We want the biaxial strain in the (001) plane that brings the density of Nb3B4 (Immm) to 7.594 g/cm³, to within 0.020 g/cm³. Calculations with PBE in VASP are used to find it. Runs are limited to -3, -2, -1 and 0 %, and no other setting can be chosen.

The search begins with a run at 0 %, which gives 7.276 g/cm³. The current value is too low. Since stretching a crystal usually lowers its density, the next setting has to lie on the side that corrects this, which is −1 %. It gives 7.383 g/cm³. Drawing a straight line through the last two results, we expect the target near −3.0 %. We run the closest available setting, −3 %, and get 7.588 g/cm³. That is close enough to 7.594 g/cm³ to fall within the tolerance, and the search stops after three runs.

Here is the full list of runs, kept in the same order as they were made.

| strain (%) | density (g/cm³) |
|---|---|
| 0 | 7.276 |
| −1 | 7.383 |
| −3 | 7.588 |